Matching a target transverse strain of BaZrO3 (cubic perovskite) through adjustment of the strain along [001] under uniaxial stress

This section seeks the strain along [001] under uniaxial stress for which BaZrO3 (cubic perovskite) attains a transverse strain of 0.22 %, allowing a deviation of 0.04 %. The transverse strain is calculated with PBEsol using VASP 6.6.1. Runs were possible at -2, -1, +1 and +2 % only, and the discussion below is confined to these settings.

Beginning at -2 %, the first run returns 0.42 %.

At +1 %, the calculation gives -0.20 %. This setting was selected because the preceding value was too high and because a crystal that is stretched in one direction usually shrinks across it.

Linear estimation from the two latest runs suggests a setting of about -1.0 %. The nearest available choice, -1 %, is calculated next and yields 0.21 %.

This is sufficiently close to the target value of 0.22 %, and the search ends here.